At which pressure does the mean nearest-neighbour distance of TiVMoN3 (P3m1) reach 2.0627 Å, within 0.0006 Å? I answer this with PBEsol calculations in VASP. Runs are possible at 0, 2, 4 and 6 GPa, and at no settings outside this list.

I start at 0 GPa, which gives 2.0710 Å. So far the result has been too high. Pressure usually brings the atoms closer together, which is why I chose 4 GPa for the next run. The result was 2.0629 Å. With that, the target is met and no further runs are needed.